Search over biaxial strain in the (010) plane for a set strain normal to the plane in NbMoO4 (C2/m)

This brief seeks the biaxial strain in the (010) plane that brings the strain normal to the plane of NbMoO4 (C2/m) to 0.325 % within 0.040 %, using r2SCAN in VASP 6.6.1. The choice of setting is confined to -2.4, -1.2, +1.2 and +2.4 %.

The search starts at -1.2 %, which gives 0.196 %.

Current value: too low. As a crystal that is stretched in a plane usually gets thinner across it, the search turns to -2.4 %, which returns 0.400 %.

Neither -2.4 % nor -1.2 %, adjacent among the available settings, lands within the tolerance of the target value, though 0.325 % lies between their results. Closest: -2.4 %, giving 0.400 %. Interpolating linearly gives roughly -2.0 %.